The runs below search 9 crystals that contain zinc for one with a shear modulus of 13 GPa, within 2 GPa. Candidates are taken in turn, and each is calculated with PBE+D3(BJ) in Quantum ESPRESSO 7.5.

Earlier calculations give the formation energy of each candidate, and these values are listed in the following table.

| candidate | structure | formation energy (eV/atom) |
|---|---|---|
| Zn3SeS2 | C222 | −0.6498 |
| ZnO | zinc blende | −1.4210 |
| ZnO | rock salt | −1.3236 |
| MgZnCl4 | P2/m | −1.6003 |
| Zn2BrCl3 | P3m1 | −1.1424 |
| ZnO | wurtzite | −1.4274 |
| ZnO | P4_2/mnm | −1.3942 |
| MgZnH4O4 | C2/m | −1.4697 |
| ZnSiN2 | R3m | −0.5637 |

Since earlier results for crystals that contain zinc show that those with a higher formation energy mostly also have a higher shear modulus, the formation energy served as a guide in choosing the next candidate.

For MgZnH4O4, the first crystal tried, the result is 38 GPa. That result is too high, so the next candidate is a crystal with a lower formation energy: MgZnCl4, whose formation energy is −1.6003 eV/atom. It gives 12 GPa. With this the search ended, since this crystal meets the target of 13 GPa, after two runs in total.